### Finding the right strain along [100] under uniaxial stress for the volume per atom of Al2SeS (Pmn2_1)

For Al2SeS (Pmn2_1), we want a volume per atom of 25.28 Å³ (within 0.02 Å³) and ask which strain along [100] under uniaxial stress gives it. Calculations with PBE in VASP were used to find out. Only the settings -1.6, -0.8, 0, +0.8 and +1.6 % were possible for the runs.

We started at 0 % and got 25.38 Å³. Our current value is too high. From physics we expect that stretching a crystal usually gives it more volume. Following that, we chose −0.8 %, and it gave 25.27 Å³. This is close enough to 25.28 Å³, and we are done after two runs. If we interpolate between our runs, the value would be exactly 25.28 Å³ at roughly −0.727 %.